We searched among 11 crystals that contain tantalum for one with a formation energy of -2.1318 eV/atom, within 0.0600 eV/atom, calculating the formation energy with LDA in Quantum ESPRESSO 7.5 for one candidate at a time. The following table gives, for each candidate, the mean nearest-neighbour distance known from earlier calculations.

```
candidate,mean nearest-neighbour distance (Å)
Ta2VN3 (P-6m2),2.14
TaAlNi2 (Heusler),2.54
TiTaCo6 (P4/mmm),2.47
TaNb (Cmmm),2.81
TiTaWMo (Cmm2),2.67
TiTaAl2 (Pmmm),2.76
TaAlCo2 (P4/mmm),2.47
TaWMo (Fmm2),2.70
TaAgO3 (Fd-3m),2.09
Ta2Si (I4/mcm),2.57
Ta3C2 (R3m),2.15
```

Earlier results for crystals that contain tantalum link a larger mean nearest-neighbour distance to a higher formation energy in most cases, and this tendency served as a guide in choosing among them.

The first candidate, TiTaWMo, gives a formation energy of -0.0777 eV/atom. As the value lies above the target, the search continued with TaAgO3, which has a smaller mean nearest-neighbour distance of 2.09 Å and gives -2.1561 eV/atom. This candidate is accordingly the crystal in question, which brought the search to an end.